**Locating the pressure at which AuSb2 (Pa-3) attains a given elastic constant C11**

At which pressure does the elastic constant C11 of AuSb2 (Pa-3) come to 133.6 GPa, to within 2.0 GPa? This question is addressed through PET-OMAD-S calculations carried out in UPET. The available settings are limited to 0, 2, 4 and 8 GPa, and calculations at intermediate values are not possible.

The initial run was made at 0 GPa and produced 120.8 GPa.

The starting setting was the most extreme one available. Its value fell short of the target. Settings on the far side do not exist, so the search moved the other way. With 4 GPa, the value is 144.6 GPa.

On a straight-line estimate through the last two results, the target lies at about 2.2 GPa. The next run was therefore made at 2 GPa, the nearest possible setting, and gave 133.6 GPa.

The tolerance is met, and the search is accordingly closed.